A minimum direct gap of 1.5 eV, within 0.1 eV, is sought among 13 films that contain selenium. The minimum direct gap of each candidate is obtained separately from a PBE calculation in the unnamed plane-wave code. Earlier calculations have already provided the mean nearest-neighbour distance of every candidate, summarised in the table that follows.

\begin{tabular}{lrrr}
\hline
candidate & crystal structure & film & mean nearest-neighbour distance (Å) \\
\hline
BiSbSe3(100) & Pnma & 17.4 Å & 2.72 \\
Cd6TeSe2S3(10-10) & P31m & 19.5 Å & 2.59 \\
Sc4Se2SO3(100) & C2 & 4.4 Å & 2.17 \\
Cd3Hg2Se2S3(11-20) & R3m & 6.4 Å & 2.54 \\
SnSe2(110) & I-42d & 22.3 Å & 2.54 \\
Zn2Cd2Te3Se(11-20) & R3m & 6.7 Å & 2.64 \\
Cd5SeS4(11-20) & R3m & 4.2 Å & 2.49 \\
Mg2Zn3SnSe3S3(10-10) & P31m & 18.1 Å & 2.45 \\
Zn2Hg2TeSe2S(11-20) & R3m & 8.6 Å & 2.48 \\
MgZn3Se2S2(11-20) & P3m1 & 10.0 Å & 2.38 \\
BeCdTeSe(11-20) & P3m1 & 12.5 Å & 2.37 \\
CdSnTeSe(11-20) & R3m & 8.7 Å & 2.72 \\
SnPb3Te3Se(110) & P4/mmm & 6.4 Å & 2.97 \\
\hline
\end{tabular}

For films that contain selenium, earlier calculations indicate that where the mean nearest-neighbour distance is larger, the minimum direct gap is mostly smaller. This trend steers the search.

The calculation for SnPb3Te3Se(110), the first candidate, yields a minimum direct gap of 0.9 eV. Since the result lies below the target, the next candidate should have a smaller mean nearest-neighbour distance. The crystal BiSbSe3(100), with 2.72 Å, gives 1.0 eV. The value is too low, which points to a smaller mean nearest-neighbour distance. The next choice, Zn2Hg2TeSe2S(11-20) at 2.48 Å, yields 1.0 eV. As the result is too low, the search moves to a smaller mean nearest-neighbour distance and takes Sc4Se2SO3(100) (2.17 Å), which comes out at 1.8 eV. A straight line through the last two results puts the target at a mean nearest-neighbour distance of about 2.29 Å. Of the candidates left, BeCdTeSe(11-20) comes nearest, at 2.37 Å, and gives 1.6 eV. The value is close enough to the target of 1.5 eV, so the search ends with this crystal.